The share of P replaced by N that gives AlP (zinc blende) a chosen Young's modulus

The task is to find the share of P replaced by N that brings the Young's modulus of AlP (zinc blende) to 110.49 GPa, within 9.00 GPa. Each run uses PET-OMAD-S in UPET. Only the settings 0, 25, 50, 75 and 100 % are available for this search.

At 50 %, the first calculation gives 167.00 GPa.

The result lies above the target. A second run at 75 % shows the direction and gives 189.28 GPa.

The step went the wrong way, so the run at 25 %, on the other side, follows and gives 133.40 GPa.

A linear estimate from the last two runs puts the target near 5 %. The run at 0 %, the closest setting available, gives 109.52 GPa.

The value falls within the tolerance of the target, which ends the search.

The following table gives all runs in the order in which they were made.

```
share replaced (%)  Young's modulus (GPa)
50                                 167.00
75                                 189.28
25                                 133.40
0                                  109.52
```